We searched for the biaxial strain in the (010) plane at which Nb2O5 (Pbam) had a density of 3.47 g/cm³, allowing a deviation of 0.01 g/cm³. All runs used PBE in VASP. We restricted ourselves to -0.75, 0, +0.75 and +1.5 %, because no calculations could be carried out at any other setting.

As a starting point we chose 0 %. The result was 3.55 g/cm³. We were too high at this stage. Since stretching a crystal usually lowers its density, we moved to +0.75 %, on the side that should correct this. That run gave 3.52 g/cm³. We drew a straight line through the last two results. It crossed the target at about +2.00 %, so we ran the nearest available setting, +1.5 %, and got 3.47 g/cm³. This was within the tolerance, so the search stopped here.